Selecting from crystals that contain chromium on the basis of shear modulus

Among 13 crystals that contain chromium, the aim is to find one with a shear modulus of 51 GPa, within 6 GPa, by calculating the shear modulus with PET-OMat-S in UPET for one candidate after another. Values of the mean nearest-neighbour distance for all candidates are available from earlier calculations and appear below.

```
candidate,mean nearest-neighbour distance (Å)
CrCu5 (Cmmm),2.5583
CrFe3 (R-3m),2.4674
CrAl2FeGe2 (P-4m2),2.5325
Nb2Cr2SiC3 (P3m1),2.1711
LaSmCrGa6 (F-43m),2.6572
Ti3CrMoN5 (I4mm),2.0793
CrFeCo2P2 (P-62m),2.2273
Nb2CrMoN2 (P2_1/m),2.1170
MnCrSe2 (P-3m1),2.6480
Zr2HfCrN4 (C2/m),2.1923
TiCrMo2B4 (Amm2),2.0473
Ti3CrCN3 (Pm),2.0747
CrP (NiAs type),2.3253
```

The choice is guided by earlier results for crystals that contain chromium: in these, a larger mean nearest-neighbour distance mostly comes with a lower shear modulus.

1. Calculated first, Ti3CrMoN5 gives 105 GPa.
2. Too high a result calls for a larger mean nearest-neighbour distance, and CrP, with 2.3253 Å, gives 137 GPa.
3. Contrary to the rule of thumb, CrP moved the result away from the target. The mean nearest-neighbour distance therefore does not decide everything, and the search continues. Next, because the value is too high, comes MnCrSe2, whose mean nearest-neighbour distance of 2.6480 Å is larger. Its result is 27 GPa.
4. On a straight line through the two latest results, the target lies near a mean nearest-neighbour distance of 2.5776 Å. Among the remaining candidates, CrCu5 (2.5583 Å) is closest and yields 49 GPa.

Since this is within the tolerance of the target value, this crystal is the one that was looked for, found after four runs.